This section determines the pressure at which Al2Ga2Sb3P (Amm2) attains a lattice parameter a of 4.278 Å, within 0.002 Å, using PW91 calculations carried out in SIESTA. Calculations are available at 0, 0.5, 1 and 1.5 GPa and at no other settings.

A first calculation is made at 0 GPa and returns 4.291 Å. The value so far is too high. Since pressure usually shortens the lattice parameters, the next setting is 1 GPa, which gives 4.266 Å. A linear estimate from the last two results puts the target near 0.52 GPa. The closest setting that can be used is 0.5 GPa, where the result is 4.278 Å. That is close enough to the target of 4.278 Å, so no further run is needed.

The complete sequence of runs, as carried out, is summarised in the following table.

```
pressure (GPa)	a (Å)
0	4.291
1	4.266
0.5	4.278
```